A search over the biaxial strain in the (001) plane for the volume per atom of Ta2Nb3C2N3 (Amm2)

This section determines the biaxial strain in the (001) plane for which Ta2Nb3C2N3 (Amm2) attains a volume per atom of 10.59 Å³, to within 0.02 Å³, using LDA calculations in SIESTA. Runs can be carried out only at -1, 0, +1 and +2 %, so the answer has to be found among these settings.

Starting at +1 %, the calculation returns 10.89 Å³. Stretching a crystal usually gives it more volume, as is known from physics. With the current value too high, this fixes the side on which the next setting lies, and -1 % was therefore run. Its result was 10.59 Å³. The value now agrees with the target of 10.59 Å³ within the tolerance, and the search is complete after two runs.